# Searching elemental crystals for a target minimum direct gap

The search is for a crystal among 10 elemental crystals whose minimum direct gap is 2.1 eV, within 0.2 eV. Candidates are calculated one at a time with optB86b-vdW in VASP. For each candidate the volume per atom is already known from earlier work of this kind and appears in the table that follows.

| candidate | structure | volume per atom (Å³) |
|---|---|---|
| Ne | fcc | 18.25 |
| Se | P3_221 | 25.21 |
| Si | Cmcm | 21.81 |
| C | diamond | 5.69 |
| B | R-3m | 7.25 |
| Si | diamond | 20.29 |
| Si | P6_3/mmc | 20.28 |
| S | P3_221 | 23.82 |
| Si | C2/m | 21.06 |
| Si | I-43m | 22.26 |

Previous results for elemental crystals show volume per atom and minimum direct gap mostly moving in opposite directions, those with a larger volume per atom having a smaller minimum direct gap. This guides the selection. For Ne, the first candidate, the calculated minimum direct gap is 12.1 eV. Too high a result calls for a larger volume per atom. The choice falls on Se, whose volume per atom is 25.21 Å³, and it gives 0.5 eV. A linear estimate from the last two results places the target near a volume per atom of 24.25 Å³. The closest remaining candidate is S, at 23.82 Å³, which yields 2.1 eV. This crystal meets the target, and the search ends after three runs.